### Identification of a crystal of prescribed effective electron mass among crystals that contain selenium

Among 9 crystals that contain selenium, a crystal with an effective electron mass of 0.41 mₑ (tolerance 0.01 mₑ) is sought. Candidates are calculated one after the other with PBEsol+D3(BJ) using SIESTA. The geometries used here had been relaxed with PBE. The table below lists the candidates together with their band gap, as obtained in earlier calculations.

| candidate | structure | band gap (eV) |
|---|---|---|
| Mg4ZnHg3Te6Se2 | Cm | 0.78 |
| Rb3KSe2Br12 | P-4m2 | 1.57 |
| Mg2ZnHgTe3Se | Aem2 | 1.00 |
| AlAgSeS | Cc | 1.54 |
| KInSe2 | I-42d | 1.36 |
| Zn5TeSeS3 | Imm2 | 1.03 |
| RbK3Se2Br12 | P-4m2 | 1.51 |
| Mg4Zn3HgTe6Se2 | Cm | 1.18 |
| Zn5CdSeS5 | P3m1 | 1.29 |

For crystals that contain selenium, a larger effective electron mass has mostly been found together with a larger band gap in earlier results, and candidates are chosen on this basis.

Starting with Mg2ZnHgTe3Se, the result is 0.10 mₑ. The value falls short of the target. Next, Rb3KSe2Br12 is chosen for its larger band gap (1.57 eV), and 0.41 mₑ is obtained. This is the crystal that was sought, and the search ends after two runs.